Selection among crystals of space group Cm by effective electron mass

Among 12 crystals of space group Cm, one with an effective electron mass of 0.141 mₑ is sought. The tolerance is 0.010 mₑ. Calculations run one by one with the unnamed plane-wave code and r2SCAN. The following table shows the minimum direct gap for each candidate. The values come from earlier calculations.

```
candidate	minimum direct gap (eV)
Al3Ga3Sb2As4	1.07
AlB5As2P4	1.74
Zn2PbTe2Se	1.22
InBN2	1.20
In4Te5S	0.98
AlGa2In3Sb6	0.31
Hf4TeSe2S5	0.32
GaInN2	0.81
MgHgS2	1.49
B6AsN5	1.50
Y2ScGaN4	1.73
YGa3N4	2.07
```

Among crystals of space group Cm, a larger minimum direct gap mostly goes with a larger effective electron mass. This rule comes from earlier results. It is used to pick the next candidate.

Candidate one is B6AsN5. The calculated value is 0.443 mₑ. This is above the target. The next candidate should have a smaller minimum direct gap. The choice is AlGa2In3Sb6 (0.31 eV), which gives 0.029 mₑ. If the last two results are joined by a straight line, the target corresponds to a minimum direct gap of roughly 0.63 eV. Among those not yet calculated, GaInN2 (0.81 eV) is nearest, and the result is 0.095 mₑ. The last two results, joined by a straight line, suggest a minimum direct gap of about 1.16 eV. Among those left, InBN2 (1.20 eV) is closest, and it gives 0.215 mₑ. The linear estimate from the last two results is a minimum direct gap of roughly 0.96 eV. In4Te5S, with 0.98 eV, is the closest of those left, and its result is 0.147 mₑ. With this result the search is complete after five runs. This crystal is the answer.